### Sifting through crystals with the wurtzite structure for a given minimum direct gap

There are 9 crystals with the wurtzite structure to choose from, and the target is a minimum direct gap of 2.20 eV, within 0.06 eV. Each candidate gets its own GLLB-SC calculation in GPAW. These values rest on structures that had already been relaxed with a different method, PBE.

Each candidate comes with a known mean atomic mass, shown in the following table.

| candidate | mean atomic mass (u) |
|---|---|
| CuCl | 49.50 |
| AlSb | 74.37 |
| ZnO | 40.69 |
| BN | 12.41 |
| BP | 20.89 |
| CuI | 95.22 |
| ZnSe | 72.18 |
| SiSn | 73.40 |
| GaN | 41.87 |

For crystals with the wurtzite structure, earlier calculations suggest that the minimum direct gap is mostly smaller when the mean atomic mass is higher. The choice of candidates follows that trend. Starting with SiSn, the calculation gives 0.43 eV. To bring the value up, a crystal with a lower mean atomic mass is chosen: CuCl, at 49.50 u. It gives 2.53 eV. Too high, then. Next is ZnSe, whose mean atomic mass of 72.18 u is higher, and it yields 2.16 eV. That matches the target of 2.20 eV, so this crystal is the one sought.